Adjusting pressure to reach a target mean nearest-neighbour distance in Ta2NbVO10 (Amm2)

At which pressure does Ta2NbVO10 (Amm2) have a mean nearest-neighbour distance of 1.8108 Å, to within 0.0020 Å? Calculations with PBE in SIESTA 5.4.2 are used to answer this. We can run the calculations at 0, 5, 10, 15 and 20 GPa, and at no other settings.

The first run, at 20 GPa, gives 1.7884 Å. So far the result is too low. It is known that pressure usually brings the atoms closer together. Following this, the search moves to 10 GPa and obtains 1.8024 Å. Using a straight line through the two latest results gives about 4.0 GPa, and the run at 5 GPa, the nearest setting, gives 1.8112 Å. Here the result falls within the tolerance around the target 1.8108 Å, and the search ends.